A search among crystals of space group F-43m for a given shear modulus

Calculations with MACE-MPA-0 in MACE 0.3.16 are made one candidate at a time to find which of 10 crystals of space group F-43m has a shear modulus of 93.96 GPa, within 3.00 GPa.

Previously calculated values of volume per atom are as follows.

```
candidate  volume per atom (Å³)
Zn4TeO7                    13.8
TiAlCuPt                   14.6
LiAlPtSn                   16.6
Sc4ZnCdO8                  12.8
KBaNbPbO6                  15.0
TiTaRuW                    15.9
MnAlCoSi                   11.2
TaRuWMo                    15.9
CuRh2P2I2                  22.1
LiCdPtSn                   17.9
```

Among crystals of space group F-43m, those with a larger volume per atom have mostly had a lower shear modulus in earlier results, and the search uses this as a guide.

Candidate 1 is Zn4TeO7, and the result is 35.20 GPa.

The value lies below the target, so MnAlCoSi, whose volume per atom is smaller at 11.2 Å³, is calculated next. It gives 95.77 GPa.

The search ends here, since this crystal meets the target within the tolerance.